### Tuning the volume per atom of AlHO2 (Pmn2_1) by biaxial strain in the (001) plane

Calculations with PBEsol, performed in GPAW, are used to determine the biaxial strain in the (001) plane at which the volume per atom of AlHO2 (Pmn2_1) equals 7.233 Å³ to within 0.030 Å³. Calculations are available only at the following settings: -1.5, 0, +1.5 and +3 %.

A first calculation is made at 0 % and returns 7.065 Å³. So far the value is too low. It is known that stretching a crystal usually gives it more volume. The search therefore moves to +1.5 %, and the result is 7.234 Å³. This value satisfies the tolerance, and the search therefore ends.